The share of Hf replaced by Zr is sought at which the density of Hf3Ti3Al2Ni (Amm2) comes to 5.5 g/cm³, within 0.1 g/cm³. The density is calculated with PBEsol in GPAW. The admissible settings are 0, 33.3, 66.7 and 100 %, and no others.

At 0 %, the first run gives 8.3 g/cm³. Since the first run already sat at an end of the range and came out too high, every remaining candidate lies on one side of it. Next: 66.7 %. Result: 6.4 g/cm³. The last two runs, joined by a straight line, put the target near 98 %. Run at 100 %, the closest available: 5.5 g/cm³. That meets the target of 5.5 g/cm³ within the tolerance, so no further run is needed.